Our question is this: which biaxial strain in the (001) plane brings the volume per atom of TiC (rock salt) to 10.28 Å³, to within 0.03 Å³? To find out, we run calculations with rev-vdW-DF2 in VASP 6.6.1. For this question, the runs are limited to -1.2, 0, +1.2 and +2.4 %. Other settings cannot be computed here.

At 0 %, the first calculation gives 10.07 Å³.
The value so far is too low. Since stretching a crystal usually gives it more volume, the next run uses +2.4 %, and it gives 10.45 Å³.
A straight line through the last two runs reaches the target at about +1.3 %. The nearest setting available is +1.2 %, and it gives 10.26 Å³.
We have hit the target of 10.28 Å³ closely enough, so no more runs are needed. In total the search took three runs.

For an overview, the following table collects all the runs in the order they were carried out.

| strain (%) | volume per atom (Å³) |
|---|---|
| 0 | 10.07 |
| 2.4 | 10.45 |
| 1.2 | 10.26 |